At which pressure does the mean nearest-neighbour distance of Ga2InAsP2 (P3m1) come to 2.42 Å? The tolerance is 0.01 Å. To answer this, I ran GFN1-xTB calculations in tblite 0.8.0. The calculations can only be done at 0, 2, 4 and 6 GPa.

At 0 GPa, the first run gives 2.46 Å. So far the result is too high. Since pressure usually brings the atoms closer together, the next setting should be 4 GPa. The run with 4 GPa gives 2.42 Å. The target of 2.42 Å is met within the tolerance. The search took two runs.